Which of 9 crystals that contain cadmium has an elastic constant C44 of 20.0 GPa, within 0.6 GPa? We calculate the elastic constant C44 of one candidate at a time with SevenNet-l3i5 in SevenNet 0.13.0.

The following table collects the formation energy of each candidate, as known from earlier calculations.

```
candidate          formation energy (eV/atom)
Be2Cd3Te5 (R3m)                       −0.3608
CdPbSeS (R3m)                         −0.5196
ZnCdO2 (R3m)                          −1.1697
Cd3BN3 (P4/mmm)                        0.1673
MgScGa3CdO8 (R3m)                     −2.1468
CdPbTe2 (P3m1)                        −0.3500
Sr2Cd5Cu5 (P-6m2)                     −0.1009
MnCdS2 (P-3m1)                        −0.5054
AlCdSbSe (R3m)                        −0.4363
```

The search draws on a trend in earlier results for crystals that contain cadmium. Those with a higher formation energy mostly show a lower elastic constant C44. The first candidate is MgScGa3CdO8, and its elastic constant C44 comes out at 47.7 GPa. That is too high, so we pick a crystal with a higher formation energy: CdPbSeS, with −0.5196 eV/atom. It gives 20.2 GPa. This crystal fits the target, and the search finishes after two runs.